This entry searches for the share of Mg replaced by Ca at which MgSe (zinc blende) has an electronic permittivity of 4.17, within 0.03. All runs use r2SCAN in the unnamed code. Runs are available only at 0, 16.7, 66.7, 83.3 and 100 %.

At 83.3 %, the first run gives 3.75. The value is below the target. With one run the direction is not known, so the second run is at 100 %. Result: 3.64.

A straight line through the last two runs reaches the target at about 20 %. The nearest setting available is 16.7 %. It gives 4.17. This meets the target of 4.17. No further runs.